### Search over biaxial strain in the (110) plane for the volume per atom of TiCu (P4/nmm)

Target: a volume per atom of 13.523 Å³ for TiCu (P4/nmm), within 0.040 Å³. Setting varied: biaxial strain in the (110) plane. Method: PBEsol in GPAW. Values are available at -3.6, -2.4, -1.2 and 0 %. Other settings have no entries.

We start at 0 %. This gives 13.873 Å³. So far the result is too high. We know that stretching a crystal usually gives it more volume. This points to −1.2 %, which gives 13.659 Å³.

By a straight line through the last two points, the target lies at about −2.0 %. Nearest setting: −2.4 %. Result: 13.438 Å³. There is no setting within the tolerance. The target, 13.523 Å³, lies between the results for −2.4 % and −1.2 %. No other setting falls between these two. Of the two, −2.4 % is closer, with 13.438 Å³. A linear estimate for the target is about −1.9 %.

The table below lists all runs described above, in the order they were made.

| strain (%) | volume per atom (Å³) |
|---|---|
| 0 | 13.873 |
| −1.2 | 13.659 |
| −2.4 | 13.438 |